The band gap of crystals of two elements: a search for a target value

Our question: which of 9 crystals of two elements has a band gap of 1.73 eV, within 0.20 eV? We calculate the band gap for one candidate at a time, with B1WC in VASP. The structures used here were not relaxed with the same method. They had been relaxed with r2SCAN first.

The table below lists the mean atomic mass of each candidate. These values are already known.

| candidate | structure | mean atomic mass (u) |
|---|---|---|
| Nb2O5 | C2/m | 38.0 |
| SiO2 | rutile | 20.0 |
| MgTe | NiAs type | 76.0 |
| BAs | R-3m | 42.9 |
| AlAs | wurtzite | 51.0 |
| Al2O3 | R-3c | 20.4 |
| CdSe | wurtzite | 95.7 |
| HfSe2 | P2_1/c | 112.1 |
| SrO | rock salt | 51.8 |

We can use a trend seen in crystals of two elements. Those with a higher mean atomic mass mostly have a smaller band gap.

The first candidate is Nb2O5. Its band gap comes out at 3.61 eV. Too high, so the next pick has a higher mean atomic mass. That is SrO, at 51.8 u, and it comes out at 4.58 eV. Against expectation, SrO moved us away from the target. The mean atomic mass does not settle everything. We continue the search. Since the value exceeds the target, the next candidate should have a higher mean atomic mass. This is CdSe, at 95.7 u, which yields 1.46 eV. To bring the value up, the next candidate has a lower mean atomic mass: MgTe (76.0 u). The result is 1.68 eV. So this is the crystal that matches the target of 1.73 eV. The search ends.